## The biaxial strain in the (0001) plane that gives ZnBeTeSe (P3m1) a chosen in-plane stress

For ZnBeTeSe (P3m1), the in-plane stress depends on biaxial strain in the (0001) plane. The aim is a value of −2.5 GPa, within 0.2 GPa. The calculations are done with LDA in GPAW. The settings at which a calculation may be performed are restricted to -1.5, -0.75, +0.75 and +1.5 %.

At +1.5 %, the first run yields 2.1 GPa. So far the result was too high. It is known that more stretching needs more tensile stress. That pointed to +0.75 % as the next setting. The run gave 1.1 GPa. A straight line through the last two runs reaches the target at about −1.95 %. The nearest available setting is −1.5 %. It gives −2.4 GPa. The target is −2.5 GPa, and this is within the tolerance. We stop here.